**Finding the share of La replaced by Y that gives La (fcc) its wanted mean nearest-neighbour distance**

The task: find the share of La replaced by Y that gives La (fcc) a mean nearest-neighbour distance of 3.5626 Å, within 0.0030 Å. We use PBEsol in VASP 6.6.1. Only the settings 0, 25, 50, 75 and 100 % are available for a run, and the search stays within them.

At 25 %, the first calculation yields 3.6141 Å. This is too high, and a single run does not show which way to go. A second run at 75 % gives 3.5568 Å.

The runs at 25 % and 75 % enclose the target. A run at 50 %, in between, yields 3.5632 Å. The search ends here, since the result matches 3.5626 Å within the tolerance. The runs suggest, by interpolation, that exactly 3.5626 Å lies at about 52.3 %.